We searched 12 crystals of space group P-4m2 for a maximum zone-centre phonon frequency without LO shift of 747.44 cm⁻¹ (within 20.00 cm⁻¹). The maximum zone-centre phonon frequency without LO shift of each candidate was computed in turn with PBEsol in VASP.

The bulk modulus of each candidate is known from earlier calculations and is listed below.

<table>
<tr><th>candidate</th><th>bulk modulus (GPa)</th></tr>
<tr><td>Si11Sn</td><td>88</td></tr>
<tr><td>Pt2NCl</td><td>149</td></tr>
<tr><td>Hg4TeS3</td><td>54</td></tr>
<tr><td>Ni2AsBr</td><td>81</td></tr>
<tr><td>ScAlP2</td><td>75</td></tr>
<tr><td>Al3CuP2Se2</td><td>79</td></tr>
<tr><td>Pd2NCl</td><td>124</td></tr>
<tr><td>AlGa3P4</td><td>85</td></tr>
<tr><td>Si7Ge</td><td>91</td></tr>
<tr><td>HfSiC2</td><td>176</td></tr>
<tr><td>YGaN2</td><td>137</td></tr>
<tr><td>GaIn2As2P</td><td>63</td></tr>
</table>

We are guided by earlier results for crystals of space group P-4m2, in which a higher bulk modulus mostly came with a higher maximum zone-centre phonon frequency without LO shift.

1. First in line is YGaN2. Its maximum zone-centre phonon frequency without LO shift is 601.48 cm⁻¹.
2. Being below the target, this calls for a candidate with a higher bulk modulus. HfSiC2, at 176 GPa, gives 747.04 cm⁻¹.

That result lies within the tolerance, which makes this crystal the one sought. The search took two runs in total.